A crystal with a chosen maximum zone-centre phonon frequency without LO shift among crystals of space group P4/mmm

Among 9 crystals of space group P4/mmm, the task is to find one with a maximum zone-centre phonon frequency without LO shift of 299 cm⁻¹, within 9 cm⁻¹. Candidates were run with PBE in VASP 6.6.1, one by one.

Earlier calculations give the following values of volume per atom for the candidates.

| candidate | volume per atom (Å³) |
|---|---|
| TaWC2 | 10.86 |
| TaNb2Ru3 | 16.01 |
| Al2RhMo | 14.43 |
| TiNbAl2 | 16.52 |
| SnPbTeS | 30.67 |
| LiCuF2 | 11.11 |
| MgSnS2 | 21.78 |
| CsCd4As3 | 28.97 |
| Cs2SnPbCl6 | 36.68 |

Within crystals of space group P4/mmm, the volume per atom and the maximum zone-centre phonon frequency without LO shift have mostly moved in opposite directions in earlier results: a larger volume per atom, a lower maximum zone-centre phonon frequency without LO shift. That helps decide where to look.

The search begins with LiCuF2, which gives 404 cm⁻¹. The result lies above the target. We therefore moved to a larger volume per atom and tried TiNbAl2 (16.52 Å³), which gives 304 cm⁻¹. This crystal is the one we were looking for, so the search stops here.